# Al5AgS8 (F-43m): adjusting pressure to reach a set effective hole mass

The question was at which pressure the effective hole mass of Al5AgS8 (F-43m) reaches 0.96 mₑ, within 0.01 mₑ. We answered it with optB88-vdW calculations in CP2K. All calculations started from structures that had been relaxed with PBE. Runs were only possible at 0, 3, 6, 9 and 12 GPa.

The first run, at 0 GPa, gave 1.07 mₑ. After the first run at the end of the range gave too high a value, the only settings left were on one side of it. We ran 3 GPa next. The result was 1.00 mₑ. The last two runs, joined by a straight line, pointed to about 4.7 GPa. The next run was at 6 GPa, the nearest available setting, and gave 0.96 mₑ. That result met the target of 0.96 mₑ, and no further runs were made.